Finding the share of Al replaced by Ga that gives AlAgS2 (P3m1) the wanted mean nearest-neighbour distance

For AlAgS2 (P3m1), we search for the share of Al replaced by Ga that gives a mean nearest-neighbour distance of 2.4428 Å, with a tolerance of 0.0020 Å. The calculations use r2SCAN in the unnamed code. The settings we are able to run are 0, 33.3, 66.7 and 100 %, and no others.

Our starting point is 33.3 %, with a result of 2.4160 Å.

Too low so far. To see which way the value moves, we try 0 % and get 2.4119 Å.

That step went in the wrong direction. Going to the other side, at 66.7 %, we get 2.4217 Å.

Still short of the target, though moving the right way. At 100 %, further along, the result is 2.4441 Å.

That is close enough to 2.4428 Å, and the search ends after four runs.

For the record, interpolation between runs gives about 98.1 % for exactly 2.4428 Å.